The question is which of 9 crystals that contain tellurium has a minimum direct gap of 1.49 eV, to within 0.05 eV. Candidates are calculated one after the other with PBEsol in CP2K. The atomic positions and cell shapes had been optimised with PBE in advance. The table below lists the candidates together with their mean atomic mass, which is already known.

```
candidate    structure  mean atomic mass (u)
ScInTeS2          Imm2                  70.3
WMoTeO9           P3m1                  45.9
Mn6TeSe5           R32                  71.0
LiInTe2          I-42d                  94.2
Sc2GeTe3Se        Imm2                  89.2
GeSnTe2           R-3m                 111.6
W2TeO9            Cmmm                  53.3
ZnTeO4            P2/c                  42.8
ZnCd3Te2Se2       Cmm2                 102.0
```

Among crystals that contain tellurium, a higher mean atomic mass mostly goes with a smaller value of the minimum direct gap, according to earlier results. The search uses this relation. The search starts with Sc2GeTe3Se, which gives 0.23 eV. The value falls short of the target, so the search moves to a lower mean atomic mass. The next candidate, WMoTeO9, has 45.9 u. It yields 1.49 eV. It meets the target of 1.49 eV within the tolerance. The search ends after two runs.